### Finding the pressure that gives Sr2HfSnO6 (Fm-3m) a wanted lattice parameter a

At which pressure does the lattice parameter a of Sr2HfSnO6 (Fm-3m) reach 8.1526 Å, within 0.0050 Å? This is answered with PBE calculations in the unnamed code. The calculations are limited to 0, 2, 4 and 6 GPa, and no other settings are possible.

We start at 0 GPa and obtain 8.2526 Å. So far the result is too high. From physics we know that pressure usually shortens the lattice parameters. Following that, the next run is at 2 GPa, which gives 8.2175 Å.

A straight line through the last two runs reaches the target at about 5.7 GPa. The nearest available setting is 6 GPa, which gives 8.1532 Å. With this, the target 8.1526 Å is met within the tolerance. The search is complete.